The transverse speed of sound of crystals that contain sulfur and the choice of a suitable crystal

Among 10 crystals that contain sulfur, one is sought whose transverse speed of sound equals 2.503 km/s within 0.030 km/s. The candidates are calculated one after the other with SevenNet-0 in SevenNet. For each candidate, the already known mean atomic mass is listed below.

| candidate | mean atomic mass (u) |
|---|---|
| Zn4SO3 (P-43m) | 42.70 |
| Al2TeSeS (Cc) | 58.52 |
| Zn3TeSeS (P3m1) | 72.46 |
| MoSn3TeS7 (R3m) | 67.01 |
| HfTiSO (P3m1) | 68.60 |
| Mg6ZnS7 (R-3m) | 31.12 |
| Y2S3 (P-3m1) | 54.80 |
| Na3Y3Se2S4 (P-1) | 51.82 |
| LiNbS2 (P-6m2) | 40.99 |
| Mg2SeS (P-4m2) | 39.91 |

Among crystals that contain sulfur, the transverse speed of sound has in earlier results mostly fallen as the mean atomic mass rises, and the search is guided accordingly.

The search begins with Zn3TeSeS. Its transverse speed of sound is calculated to be 1.944 km/s.

To raise the result, the search moves to a lower mean atomic mass: Y2S3, with 54.80 u, gives 2.154 km/s.

As the value falls short of the target, the next candidate should have a lower mean atomic mass. This is Zn4SO3, at 42.70 u, which gives 2.570 km/s.

To lower the result, the search moves to a higher mean atomic mass: Na3Y3Se2S4, with 51.82 u, gives 2.511 km/s.

The result matches the target of 2.503 km/s within the tolerance, so this crystal is the one looked for, found after four runs.